# Search over thickness of a film with (10-10) faces for a given work function of NiPdBi2 (P-3m1)

This part of the data set records a search for the thickness of a film with (10-10) faces that brings the work function of NiPdBi2 (P-3m1) to 4.5 eV, to within 0.1 eV, using calculations with PBE in VASP 6.6.1. Calculations in this data set can be run only at 3.7, 7.4, 11 and 14.7 Å, and no intermediate settings are available.

At 7.4 Å, the starting point, the calculation yields 4.3 eV. The value is below the target. Since one run alone does not tell in which direction to go, a second one follows at 3.7 Å, giving 4.6 eV. As this lies within the tolerance of the target, the search ended at this point.